### Workflow record: volume per atom of RuBiO3 (R3c) controlled by biaxial strain in the (0001) plane

The question was which biaxial strain in the (0001) plane gave RuBiO3 (R3c) a volume per atom of 12.54 Å³, within 0.03 Å³. It was answered with calculations using PBE in VASP. Calculations could be carried out only at -1.5, 0, +1.5 and +3 %.

The search began at 0 %, which gave 12.31 Å³. Because stretching a crystal usually gives it more volume, a result that was too low indicated which side to search next. The workflow ran +3 % and obtained 12.61 Å³. The target lay between the results at 0 % and +3 %, so the next run was made at +1.5 %, between the two. It gave 12.44 Å³. No available setting met the tolerance. Settings +1.5 % and +3 % were neighbours whose results bracketed the target of 12.54 Å³, yet both fell outside the tolerance. The closest result, 12.61 Å³, came from +3 %. Linear interpolation between them placed the target at about +2.4 %.